Tuning the volume per atom of Ge2Sn (P-6m2) by biaxial strain in the (0001) plane

We look for the biaxial strain in the (0001) plane that brings the volume per atom of Ge2Sn (P-6m2) to 26.33 Å³, to within 0.06 Å³, calculating with PET-MAD-S 1.6+D3(BJ) in UPET 0.3.1. The settings available for the runs were -1, 0, +1 and +2 %, and no others.

At 0 %, the first calculation gives 26.76 Å³.

The value so far is too high. Since stretching a crystal usually gives it more volume, the next setting should lie on the side that corrects this, so we try -1 %, which gives 26.34 Å³.

The result is within the tolerance, so the search is complete after two runs in total.